The question addressed is which thickness of a hydrogen-capped film with (110) faces gives C (diamond) a minimum direct gap of 2.315 eV to within 0.020 eV. The answer comes from a series of PBE calculations in VASP. Structural relaxation was carried out earlier with PBEsol, and the relaxed structures served as input for these calculations. Runs are possible only at the following settings: 5, 10.1, 15.1 and 20.1 Å.

A first calculation at 15.1 Å yields 1.997 eV. The value lies below the target. Since one run alone does not reveal the direction, a second run is made at 10.1 Å, which gives 2.068 eV. The value approached the target but did not reach it, so the next run is made further along, at 5 Å, giving 2.314 eV. With this, the target of 2.315 eV is met within the tolerance, and no further runs are needed.

For reference, the runs described so far are listed below in the order in which they were performed.

```
thickness (Å)	minimum direct gap (eV)
15.1	1.997
10.1	2.068
5	2.314
```